Among 10 crystals that contain antimony, one with a density of 4.7 g/cm³ (tolerance 0.1 g/cm³) is sought. Candidates are calculated one after the other with vdW-DF-C09 in SIESTA.

Known values of the mean atomic mass for the candidates are collected in this table.

```
candidate             mean atomic mass (u)
Sb2Te2Se (R3m)                         116
CdSb (Pbca)                            117
ScGe2SbSe5 (P3m1)                       79
GaIn3SbAs3 (Pm)                         95
SbAsTe2S (Cm)                           97
GaSbTeSe2 (C2/m)                        95
GeBiSbS4 (I-4m2)                        76
Na2La2SbCl5 (I4/mmm)                    62
YBi2SbS6 (Cm)                           82
GeBiSbSe4 (R3m)                        103
```

For crystals that contain antimony, previous results indicate that the density is mostly higher where the mean atomic mass is higher. This trend is used to choose candidates. Starting with Na2La2SbCl5, we obtain a density of 3.2 g/cm³. Since the value is too low, the next candidate is YBi2SbS6, with a higher mean atomic mass of 82 u. Its result is 5.5 g/cm³. Following a straight line through the last two results, the target should lie near a mean atomic mass of 75 u. The closest remaining candidate, GeBiSbS4 at 76 u, gives 5.3 g/cm³. The search was stopped after three runs. Its rule, together with the values obtained, points to a mean atomic mass somewhere between 62 u and 76 u, and no untried candidate lies there. The closest result was the one for GeBiSbS4, which gave 5.3 g/cm³.